Target: a minimum direct gap of 3.072 eV for ScAlN2 (P3m1), within 0.010 eV. Calculations with LDA in CP2K search over strain along [0001] under uniaxial stress. Structures were relaxed beforehand with r2SCAN. Only the settings -0.75, 0, +0.75 and +1.5 % are available for runs.

Starting at 0 % gives 3.092 eV. Too high so far. With a single run the direction is unknown, so -0.75 % is tried next: 3.149 eV. That step went the wrong way. Crossing to the other side, at +0.75 %, gives 3.037 eV. Neither 0 % nor +0.75 % gives a result within tolerance of the target, 3.072 eV, although the target lies between their results. The nearer one is 0 % (3.092 eV). By a straight line between the two, the target would be reached at about +0.27 %.